For 12 crystals of space group R3m that contain platinum, the task is to find one whose Young's modulus equals 195 GPa within 6 GPa, by calculating the Young's modulus of single candidates in SevenNet with SevenNet-l3i5.

The table below lists the mean nearest-neighbour distance of the candidates, as determined in earlier calculations.

```
candidate   mean nearest-neighbour distance (Å)
Pt2Ru2SiGe                                 2.46
Co2Ni2Pt                                   2.48
CoPtSeO                                    2.10
Al2Cu2Pt                                   2.56
ZnAl2Ga2Pt                                 2.55
Cu2PtIr                                    2.62
CoNiPt2Si8                                 2.35
Cu2AgPt                                    2.62
Co2NiPtSi8                                 2.30
NiPtRu2Si8                                 2.39
CoCu2Pt                                    2.56
Cu2PtRh                                    2.61
```

In earlier results for crystals of space group R3m that contain platinum, the mean nearest-neighbour distance and the Young's modulus mostly rise together: a larger mean nearest-neighbour distance goes with a higher Young's modulus. This trend is used in selecting the next candidate.

The search begins with Co2NiPtSi8, giving 82 GPa.

To bring the value up, the next pick had a larger mean nearest-neighbour distance. It was Cu2PtIr, whose mean nearest-neighbour distance was 2.62 Å, and the result was 193 GPa.

This is within the tolerance of the target, so this crystal is the one sought, and the search was ended after two runs.